This section determines, by PW91 calculations in SIESTA 5.4.2, the pressure for which the mean nearest-neighbour distance of LiZrPt2 (Heusler) is 2.7784 Å, within 0.0020 Å. Calculations can be carried out only at the following settings: 0, 2, 4 and 6 GPa.

At 0 GPa, the first run yields 2.7833 Å. At this stage the result was too high. It is known that pressure usually brings the atoms closer together. Accordingly, the search moved to 4 GPa, where the calculated value was 2.7608 Å. The target is enclosed by the runs at 0 GPa and 4 GPa. The setting 2 GPa lies between them and gives 2.7721 Å. The search ended without a matching setting. The results for 0 GPa and 2 GPa, adjacent among the available settings, bracket the target of 2.7784 Å, yet both lie outside the tolerance. The nearest result, 2.7833 Å, belongs to 0 GPa, and a straight line between the two results reaches the target at approximately 0.9 GPa.